Which of 11 crystals that contain hafnium reaches a band gap of 2.35 eV? A deviation of up to 0.10 eV is accepted. The candidates are calculated one after the other, using PBE in VASP 6.6.1. Earlier calculations give the formation energy for every candidate. The table lists them.

| candidate | formation energy (eV/atom) |
|---|---|
| Hf2Sn3O10 (R-3m) | -2.226 |
| Hf3GeO8 (P2/m) | -3.007 |
| Hf2TiSi3C6 (P31m) | -0.113 |
| Hf2GeSnO8 (Immm) | -2.550 |
| HfWS4 (I-4) | -0.557 |
| HfFe2 (P6_3/mmc) | -0.332 |
| Hf4Ti2SiGeO16 (Pmmm) | -2.978 |
| Hf3Ta2Nb2N7 (R3m) | -1.291 |
| Sc2ZrHfO7 (Cmc2_1) | -3.289 |
| LiHf2AlO6 (P4/mmm) | -2.374 |
| HfTi2MoO8 (P422) | -2.742 |

Earlier results for crystals that contain hafnium show a trend. Those with a higher formation energy mostly have a smaller band gap. This guides the choice of candidates.

Run 1: HfTi2MoO8. Result: 0.00 eV. The value lies below the target. So the next candidate should have a lower formation energy. Sc2ZrHfO7 is chosen, at -3.289 eV/atom. Its result is 2.97 eV. The target should lie near a formation energy of -3.175 eV/atom, by a straight line through the last two results. Hf3GeO8 has -3.007 eV/atom, the nearest value left. The calculation gives 2.39 eV. Its value meets the target of 2.35 eV within the tolerance. The search stops with this crystal.